Our question: at what strain along [110] under uniaxial stress does the volume per atom of KNiF3 (cubic perovskite) reach 13.356 Å³, within 0.010 Å³? We answer it with PET-OMat-S calculations in UPET. Our choice is limited to -2.4, -1.2, 0, +1.2 and +2.4 %. Any other setting is outside what we can compute.

The first run is at +1.2 %. It gives 13.536 Å³. So far the value is too high. Since stretching a crystal usually gives it more volume, the search moves to -1.2 %. That run gives 13.397 Å³. A linear estimate from the last two runs puts the target near -1.9 %. We take the closest setting we have, -2.4 %. The result is 13.329 Å³. Neither -2.4 % nor -1.2 % works. They are neighbouring settings, and the target of 13.356 Å³ lies between their results, but outside the tolerance of each. The best we can offer is -2.4 %, with 13.329 Å³. A straight line between the two points crosses the target at about -1.9 %.